### A target effective hole mass among crystals that contain germanium

The search covers 10 crystals that contain germanium. For each candidate, VASP calculates the effective hole mass with TPSS. The target is 0.4 mₑ, with a tolerance of 0.1 mₑ. Before these calculations, the structures had been relaxed with PBEsol. Earlier calculations give the band gap for every candidate. They are listed below.

<table>
<tr><th>candidate</th><th>structure</th><th>band gap (eV)</th></tr>
<tr><td>Ca2TiGeN4</td><td>I-4</td><td>3.002</td></tr>
<tr><td>Si6Ge</td><td>R3m</td><td>0.553</td></tr>
<tr><td>SiGeSnC3</td><td>Cm</td><td>0.902</td></tr>
<tr><td>Si2GeSnO8</td><td>Pm</td><td>2.505</td></tr>
<tr><td>Si5GeSn3C9</td><td>P31m</td><td>0.719</td></tr>
<tr><td>Si14GeSn</td><td>Amm2</td><td>0.443</td></tr>
<tr><td>Si2GeSnO8</td><td>Cmm2</td><td>2.609</td></tr>
<tr><td>Ti2GeSnO8</td><td>Cmm2</td><td>1.756</td></tr>
<tr><td>Mg2GeH2O5</td><td>Imm2</td><td>4.023</td></tr>
<tr><td>Zr2GeSnO8</td><td>Cmm2</td><td>2.705</td></tr>
</table>

For crystals that contain germanium, earlier results show a trend. Where the band gap is larger, the effective hole mass is mostly larger. The choice of candidates follows this trend.

The search begins with Ca2TiGeN4, which gives an effective hole mass of 2.0 mₑ. The value is too high. Ti2GeSnO8 is calculated next, because its band gap of 1.756 eV is smaller. The result is 1.6 mₑ. Since the value is too high, the next crystal needs a smaller band gap. SiGeSnC3 has a band gap of 0.902 eV. Its calculated value is 0.4 mₑ. This is the crystal the search was looking for. It was found after three runs.